**Target uniaxial stress for BaMoO4 (I4_1/a): search over strain along [100] under uniaxial stress**

The search looks for the strain along [100] under uniaxial stress that brings the uniaxial stress of BaMoO4 (I4_1/a) to 1.6 GPa within 0.2 GPa, using r2SCAN calculations in VASP 6.6.1. The available settings are -3, -1.5, +1.5 and +3 %. Runs at other settings are not possible.

At -1.5 %, the first calculation gives -0.8 GPa. With the value too low, the search moves toward +3 % because more stretching needs more tensile stress. That run gives 1.6 GPa. The tolerance is met, which completes the search after two runs.